## Selecting from crystals that contain aluminium by Young's modulus

Which of 15 crystals that contain aluminium has a Young's modulus of 208 GPa, within 10 GPa? The Young's modulus is calculated with MACE-MPA-0 in MACE, one candidate at a time. The table lists the volume per atom of each candidate from earlier calculations.

| candidate | structure | volume per atom (Å³) |
|---|---|---|
| Ta4Al3C6 | P6_3/mmc | 11.24 |
| MgZnAl4O8 | F-43m | 9.73 |
| La3AlN | Pm-3m | 25.90 |
| Al7Ir3WMo | P312 | 14.68 |
| Al2Ni2Cu3Pt3 | Pm | 13.50 |
| AlNi6Sn2 | P-62m | 13.48 |
| AlIn3N4 | Pmmm | 11.91 |
| Sc5Al2N7 | R-3m | 10.64 |
| Al5Cu | R-3c | 15.62 |
| AlCu3Ag3Sn | Pm | 16.02 |
| TiAl4Mo | Amm2 | 15.39 |
| TiAl2PbO6 | P4/mmm | 10.39 |
| Y2ScAlO6 | Cm | 14.18 |
| TiAl3Ir2 | P-3m1 | 14.99 |
| Al4CoPtRh2 | Cmmm | 13.33 |

Among crystals that contain aluminium, a larger volume per atom mostly goes with lower values of Young's modulus, according to earlier results. The search uses this. For Al2Ni2Cu3Pt3, the first candidate, the Young's modulus is 163 GPa. That is too low, so a crystal with a smaller volume per atom comes next: AlIn3N4, with 11.91 Å³. It gives 264 GPa. The last two results, joined by a straight line, suggest a volume per atom of about 12.79 Å³. Among the rest, Al4CoPtRh2 (13.33 Å³) is nearest. It gives 202 GPa. That meets the target of 208 GPa, and the search stops after three runs.